The task: among 10 crystals that contain silicon, find one whose minimum direct gap is 5.4 eV, within 0.3 eV. We run GLLB-SC in GPAW for one crystal at a time. The geometry of each crystal was relaxed earlier, using PBE. The mean atomic mass is already known for every candidate. Here it is:

| candidate | mean atomic mass (u) |
|---|---|
| SiSn (P3m1) | 73.4 |
| Si5Ge6Sn (P-4m2) | 57.9 |
| Ge2SiN4 (P2_1/m) | 32.8 |
| SiC (zinc blende) | 20.0 |
| HfSiO4 (F-43m) | 45.1 |
| Si3SnO8 (P3) | 27.6 |
| HfPtSi (half-Heusler) | 133.9 |
| ZnSiN2 (Pna2_1) | 30.4 |
| SiGeO4 (C222_1) | 27.5 |
| Rb4Si2GeCS2 (Cm) | 54.7 |

Earlier results give us a rule of thumb for crystals that contain silicon. When the mean atomic mass is higher, the minimum direct gap is mostly smaller. This guides which candidate we try.

Our first calculation is for Ge2SiN4. It gives 4.4 eV. That is too low. So next we pick a crystal with a lower mean atomic mass: SiC, at 20.0 u. It gives 5.6 eV. It meets the target within the tolerance. We have found our crystal.